### Search for the share of Sb replaced by Sc at which BiSb3Te4Se2 (single layer) reaches a target formation energy

At which share of Sb replaced by Sc does the formation energy of BiSb3Te4Se2 (single layer) reach −0.20 eV/atom, within 0.04 eV/atom? Calculations with PBE in VASP 6.6.1 answer this. The available settings are limited to 0, 33.3, 66.7 and 100 %.

Starting at 66.7 % gives −0.77 eV/atom. Too low, with no direction known from one run. A second run at 100 % yields −1.06 eV/atom. Taking the last two runs as a straight line, the target falls at about 1 %. The closest setting available, 0 %, yields −0.21 eV/atom. That is close enough to the target, so the search stops here.

The runs, in the order in which they were carried out, are as follows.

```
share replaced (%)  formation energy (eV/atom)
66.7                                     −0.77
100                                      −1.06
0                                        −0.21
```